Search over biaxial strain in the (001) plane for a chosen density of Al2GaN3 (Cmc2_1)

I search for the biaxial strain in the (001) plane that gives Al2GaN3 (Cmc2_1) a density of 4.303 g/cm³ (tolerance 0.008 g/cm³), calculating with PBEsol in Quantum ESPRESSO. My calculations are restricted to -2.4, -1.6, -0.8 and 0 %, so the answer has to come from those runs.

The first setting I try is 0 %. Result: 4.255 g/cm³.
Stretching a crystal usually lowers its density. With the current value too low, that points me to -0.8 %, and the run there gives 4.305 g/cm³.
This is close enough to 4.303 g/cm³, and the search ends.